## Search among crystals of space group R3 that contain sulfur for a given Debye temperature

Search among 12 crystals of space group R3 that contain sulfur for a Debye temperature of 325.49 K, tolerance 20.00 K. Each candidate run separately with PET-OMat-S in UPET. Known from earlier runs: the volume per atom of each candidate. See the table.

| candidate | volume per atom (Å³) |
|---|---|
| Mn3SO6 | 10.503 |
| Y3Au3Se4S2 | 26.712 |
| Y3Au3SeS5 | 25.155 |
| Ni3SO6 | 9.379 |
| Ga3InS6 | 19.785 |
| ScAl3Ga4S12 | 18.653 |
| Fe4Te7S | 19.787 |
| Pd4Se3S5 | 18.725 |
| Y3Au3Se5S | 27.366 |
| Ni3SeS | 14.206 |
| Ca2NbAlS6 | 23.814 |
| Mg2ZrHfS6 | 21.185 |

For crystals of space group R3 that contain sulfur, a larger volume per atom mostly goes with a lower Debye temperature. That is from earlier results. We use it to pick the next candidate.

1. Run 1 is Y3Au3Se5S. Its Debye temperature comes out at 145.56 K.
2. Too low a result points to a smaller volume per atom, and Fe4Te7S, at 19.787 Å³, is calculated next, yielding 356.57 K.
3. Linear estimate: volume per atom near 20.903 Å³. Nearest remaining candidate is Mg2ZrHfS6, at 21.185 Å³. Got 329.62 K.

This crystal is the one we wanted. Search done after three runs.